We determine, with r2SCAN in GPAW, the pressure at which RbPbI2Br (Pmmm) attains an effective hole mass of 0.249 mₑ to within 0.009 mₑ. The accessible settings are restricted to 0, 1.5, 3 and 6 GPa.

The run at 0 GPa returns 0.431 mₑ. The opening run at an extreme setting came out too high, which leaves settings on one side only. At 1.5 GPa, the value is 0.361 mₑ. Linear estimation puts the target at about 3.9 GPa. The nearest setting available is 3 GPa, giving 0.314 mₑ. From a straight line through the last two points, the target lies near 5.1 GPa. The run at 6 GPa, closest to it, yields 0.251 mₑ. The result lies within tolerance, so the search stops after four runs.

The table below lists every run in chronological order.

| pressure (GPa) | hole mass (mₑ) |
|---|---|
| 0 | 0.431 |
| 1.5 | 0.361 |
| 3 | 0.314 |
| 6 | 0.251 |